At which thickness of a film with (001) faces does AlCo (P2_13) have a density of states near the Fermi level of 1.071 states/eV per atom, within 0.020 states/eV per atom? The calculations below, done with rev-vdW-DF2 in CP2K 2026.2, answer this. The structures used here were relaxed beforehand with PBEsol. Settings other than 6.8, 9.1, 11.4 and 13.6 Å cannot be run.

At 13.6 Å, the first run gives 1.015 states/eV per atom. With the first run at the limit of the range giving a value that was too low, every remaining setting lies on one side of it. Next in line was 11.4 Å, which gave 1.073 states/eV per atom. That is close enough to 1.071 states/eV per atom, so no further runs are needed.